### The electron affinity as a search criterion across films with (11-20) faces that contain antimony

We search 13 films with (11-20) faces that contain antimony for an electron affinity of 4.605 eV. The tolerance is 0.040 eV. Candidates are calculated one after the other with PBEsol in the unnamed plane-wave code.

Earlier calculations provide the following values of band gap.

| candidate | crystal structure | film | band gap (eV) |
|---|---|---|---|
| Ga2InSb2As(11-20) | P3m1 | 4.3 Å | 1.2 |
| Al3Ga2SbAs4(11-20) | R3m | 4.1 Å | 1.6 |
| GaInSb2(11-20) | R3m | 6.7 Å | 0.0 |
| Cs3K2AgSb2(11-20) | R-3m | 9.3 Å | 0.3 |
| Ga4Sb2AsN(11-20) | – | 8 Å, N at the surface | 0.3 |
| Ga2InB2Sb5(11-20) | R3m | 8.2 Å | 0.2 |
| Ga2BSbAs2(11-20) | P3m1 | 3.9 Å | 1.2 |
| GaSb(11-20) | wurtzite | 6.5 Å | 0.5 |
| Al5SbAs3P(11-20) | R3m | 4.0 Å | 1.8 |
| Zn7Al7Sb2P5S7(11-20) | – | 13 Å, Sb at the surface | 1.5 |
| In5Sb2AsP2(11-20) | R3m | 4.4 Å | 1.4 |
| Al4Sb3As(11-20) | R3m | 10.7 Å | 0.5 |
| GaHgSbTe(11-20) | R3m | 6.6 Å | 0.3 |

In earlier results for films with (11-20) faces that contain antimony, a smaller electron affinity mostly comes with a larger band gap. Candidates are chosen with this in mind.

1. The search begins with Al5SbAs3P(11-20), which gives 3.797 eV.
2. Since the value is too low, we try Ga2InSb2As(11-20). Its band gap of 1.2 eV is smaller. The result is 3.810 eV.
3. Below the target, the search moves to a smaller band gap and takes Cs3K2AgSb2(11-20) (0.3 eV). This gives 2.339 eV.
4. Against expectation, Cs3K2AgSb2(11-20) moved the result away from the target. Band gap is only part of the picture. The search continues. Since the value is too low, we try GaInSb2(11-20). Its band gap of 0.0 eV is smaller. The result is 4.590 eV.

This crystal is the one sought, and the search stops.